# Screening crystals of space group R3m by elastic constant C44

Among 13 crystals of space group R3m, we look for an elastic constant C44 of 15.02 GPa, with a tolerance of 2.00 GPa. The elastic constant C44 is calculated with SevenNet-l3i5 in SevenNet, one crystal after another. Here are the mean nearest-neighbour distances of the candidates, from calculations done before.

| candidate | mean nearest-neighbour distance (Å) |
|---|---|
| Al2Cu2Pt | 2.564 |
| Mg2Zn3TeSe4 | 2.538 |
| Ga3In2N5 | 2.016 |
| Ga5AsP4 | 2.389 |
| Si4SnC5 | 1.913 |
| Al2Ga3AsP4 | 2.385 |
| SiGeSn2 | 2.615 |
| Zn2Cd2Te3Se | 2.689 |
| FeNiRu2Si8 | 2.350 |
| Hg5Te4S | 2.794 |
| In4AsP2N | 2.439 |
| Ti3NbCo8 | 2.483 |
| AlIn3Bi2P2 | 2.694 |

Among crystals of space group R3m, a larger mean nearest-neighbour distance has in earlier results mostly gone with a lower elastic constant C44, and we use this to pick the next candidate. We start with Si4SnC5, which gives 95.73 GPa. The result is above the target. Next is AlIn3Bi2P2, with a larger mean nearest-neighbour distance of 2.694 Å, which gives 11.69 GPa. From the last two results, a linear estimate suggests a mean nearest-neighbour distance of about 2.663 Å. We take Zn2Cd2Te3Se, the nearest remaining crystal at 2.689 Å, and get 13.16 GPa. The search ends here, since this crystal is the one sought.